# Thickness of a hydrogen-capped film with (001) faces as a control on the minimum direct gap of Ge (diamond)

We sought the thickness of a hydrogen-capped film with (001) faces at which the minimum direct gap of Ge (diamond) reached 1.812 eV to within 0.060 eV, using PBE calculations in SIESTA. The search was limited to the settings for which runs were possible, namely 5.8, 8.6, 11.5 and 14.4 Å.

The search began at 14.4 Å, with a result of 0.566 eV. With the first run at one end of the range and its value too low, the remaining settings all lay on one side. We ran 11.5 Å next and obtained 0.802 eV. The previous step fell short, so 5.8 Å, further along, came next. It gave 1.807 eV. The value was within the tolerance, which ended the search.

The runs described above are summarised below in chronological order.

```
thickness (Å)  minimum direct gap (eV)
14.4                             0.566
11.5                             0.802
5.8                              1.807
```